At which pressure does the density of Ti3Co2Cu2 (I4/mmm) reach 7.41 g/cm³, within 0.02 g/cm³? We answer this with PBEsol calculations in VASP. We can run calculations only at 0, 3, 6, 9 and 12 GPa.

The search begins at 0 GPa, with a result of 7.16 g/cm³.
The current result is too low, and pressure raises the density. The next run therefore uses 3 GPa and yields 7.29 g/cm³.
The last two runs, joined by a straight line, point to roughly 5.8 GPa. At 6 GPa, the nearest available setting, the result is 7.42 g/cm³.
This value falls within the tolerance, and the search concludes.